Which strain along [0001] under uniaxial stress gives Si11Ge3 (R3m) the wanted mean nearest-neighbour distance

To find the strain along [0001] under uniaxial stress at which the mean nearest-neighbour distance of Si11Ge3 (R3m) is 2.3730 Å, within 0.0010 Å, I ran a series of calculations with PBEsol in Quantum ESPRESSO. Runs are possible only at -1, -0.5, 0, +0.5 and +1 %, so that is the set of settings to choose from.

I started at 0 % and got 2.3618 Å. Since the value was too low and stretching a crystal usually moves its atoms apart, the sensible next step was +1 %. It gave 2.3725 Å. Since this lies within the tolerance, the search was complete after two runs.